Searching crystals that contain indium for a target density of states near the Fermi level

The question is which of 12 crystals that contain indium has a density of states near the Fermi level of 0.36 states/eV per atom, to within 0.02 states/eV per atom. We answer it with AM05 calculations in Quantum ESPRESSO, one candidate at a time. The calculations start from structures relaxed with PBEsol.

The table collects the mean atomic mass of the candidates, which we know before starting.

<table>
<tr><th>candidate</th><th>mean atomic mass (u)</th></tr>
<tr><td>In3Sn (I4/mmm)</td><td>116</td></tr>
<tr><td>Al2InAuP4 (Pmm2)</td><td>61</td></tr>
<tr><td>In2BiN (P4/nmm)</td><td>113</td></tr>
<tr><td>InCuH2O2 (C2)</td><td>35</td></tr>
<tr><td>In2SbP (R-3m)</td><td>96</td></tr>
<tr><td>In2SbAs (R3m)</td><td>107</td></tr>
<tr><td>In2Ni3Ag3 (Pm)</td><td>91</td></tr>
<tr><td>GaInSbN (Pmm2)</td><td>80</td></tr>
<tr><td>InB3As2N2 (P3m1)</td><td>41</td></tr>
<tr><td>AlInSbN (R3m)</td><td>69</td></tr>
<tr><td>InHgH2O2 (C2)</td><td>58</td></tr>
<tr><td>AlInSbN (P3m1)</td><td>69</td></tr>
</table>

In earlier results for crystals that contain indium, the density of states near the Fermi level is mostly higher where the mean atomic mass is higher. This guides which candidate we examine next.

A first calculation for InCuH2O2 gives 0.04 states/eV per atom. This is too low, so we turn to a crystal with a higher mean atomic mass: In2Ni3Ag3, with 91 u, gives 0.53 states/eV per atom. The value exceeds the target, and we choose Al2InAuP4, whose mean atomic mass is lower at 61 u. It gives 0.36 states/eV per atom. This crystal meets the requirement, and no further candidates need checking.